Which of the 11 films with (11-20) faces reaches an electron affinity of 3.651 eV, within 0.050 eV? The candidates are calculated in turn with HSEsol, using VASP 6.6.1. The calculations use structures that had previously been relaxed with PBEsol. The following table gives the band gap of the candidates, as obtained in earlier calculations.

| candidate | crystal structure | film | band gap (eV) |
|---|---|---|---|
| MgZn3O4(11-20) | R3m | 4.8 Å | 3.39 |
| Si5Sn(11-20) | P3m1 | 7.9 Å, H-capped | 1.74 |
| MgZnNF(11-20) | P-6m2 | 5.3 Å | 2.43 |
| Bi4Te3(11-20) | R-3m | 8.9 Å | 0.31 |
| Pb5Te4Se(11-20) | R-3m | 4.5 Å | 1.61 |
| Y2ScAlO6(11-20) | – | 8 Å, O at the surface | 5.17 |
| Ge(11-20) | P6_3/mmc | 10.0 Å, H-capped | 1.71 |
| Al2InAsP2(11-20) | P3m1 | 8.0 Å | 1.92 |
| Al2SbP(11-20) | P3m1 | 6.1 Å | 1.08 |
| GaCuO2(11-20) | P6_3/mmc | 7.4 Å | 2.12 |
| Ga3SbAs2(11-20) | P3m1 | 8.3 Å | 1.39 |

Among films with (11-20) faces, a larger band gap has mostly been found together with a smaller electron affinity in earlier results. The search makes use of this. The first candidate is MgZnNF(11-20), and its electron affinity comes out as 2.895 eV. The value is below the target, which points to a smaller band gap. Accordingly, Al2SbP(11-20) (band gap 1.08 eV) is calculated and gives 4.463 eV. A linear estimate from the last two results suggests a band gap of about 1.78 eV. The closest remaining candidate is Si5Sn(11-20), at 1.74 eV, which yields 3.380 eV. The last two results indicate, by a linear estimate, a band gap of roughly 1.57 eV. Among those left, Pb5Te4Se(11-20) with 1.61 eV is nearest, and its result is 3.480 eV. Since the value lies below the target, Ga3SbAs2(11-20) follows, with its smaller band gap of 1.39 eV. It yields 3.863 eV. In total, five runs were carried out. Their results, like the rule used to choose candidates, indicate that the wanted crystal should have a band gap between 1.39 eV and 1.61 eV. Since no untried candidate lies within these bounds, the search stops at this point. The nearest value obtained was 3.480 eV, for Pb5Te4Se(11-20).